### How the pressure is chosen to give Ba4Zr3TiO12 (P4/mmm) a wanted mean nearest-neighbour distance

In this example, the pressure is sought at which the mean nearest-neighbour distance of Ba4Zr3TiO12 (P4/mmm) reaches 2.197 Å, within 0.002 Å. The question is answered by calculations with PBEsol in VASP 6.6.1. The choice of settings is limited, since a run can be set up only at 0, 2, 4, 6 and 8 GPa.

The search is started at 0 GPa, where 2.213 Å is obtained. The result obtained so far is too high. This can be corrected by using the fact that pressure usually brings the atoms closer together. On that basis 2 GPa is chosen, giving 2.204 Å. By a linear estimate through the last two points, about 3.6 GPa would be needed. The run is therefore made at 4 GPa, the nearest available setting, and gives 2.196 Å. The required accuracy has been reached, and the search is finished with three runs.